At which biaxial strain in the (110) plane does the minimum direct gap of MgC2 (rutile) reach 2.85 eV, within 0.01 eV? I answer this with PBEsol calculations in the unnamed code. You can choose among -0.8, 0, +0.8 and +1.6 %, since these are the settings at which runs can be done.

The first calculation is at 0 %. It gives 2.75 eV. This is too low, and one run does not tell me which way to go. So I make a second run at +0.8 %, which gives 2.80 eV. According to a linear estimate from the last two runs, about +1.60 % should hit the target. The nearest available choice is +1.6 %. It yields 2.85 eV. This meets the target of 2.85 eV within the tolerance, and the search stops.